Aim: among 8 films with (110) faces that contain arsenic, find one with a minimum direct gap of 0.60 eV, within 0.03 eV. Candidates are calculated one by one with PBE in GPAW 26.7.0. Earlier calculations give the following mean nearest-neighbour distance for the candidates.

```
candidate,crystal structure,film,mean nearest-neighbour distance (Å)
Mg2As2O7(110),C2/m,5.2 Å,1.77
MgSiAs2(110),I-42d,8.4 Å,2.41
GaAs(110),zinc blende,10.2 Å,2.48
Tl2AsP(110),–,"9 Å, P at the surface",2.66
TlAs(110),zinc blende,9.0 Å,2.72
ZnGeAs2(110),I-42d,4.1 Å,2.39
Li3As(110),Fm-3m,6.5 Å,2.54
Ge6As2N4O3(110),–,"9 Å, As at the surface",1.89
```

Earlier results for films with (110) faces that contain arsenic show that a larger mean nearest-neighbour distance mostly goes with a smaller minimum direct gap. This guides the choice of the next candidate.

1. For TlAs(110), calculated first, the result is 0.28 eV.
2. Since the value is below the target, Li3As(110) follows, with its smaller mean nearest-neighbour distance of 2.54 Å. It gives 0.71 eV.
3. The last two results, joined by a straight line, place the target near a mean nearest-neighbour distance of 2.59 Å. Of the remaining candidates, Tl2AsP(110) (2.66 Å) is closest. Result 0.36 eV.

End of search, three runs in total. By the results and the rule used to choose candidates, the mean nearest-neighbour distance sought lies between 2.54 Å and 2.66 Å. No untried candidate has a mean nearest-neighbour distance in this window. Closest: Li3As(110), with 0.71 eV.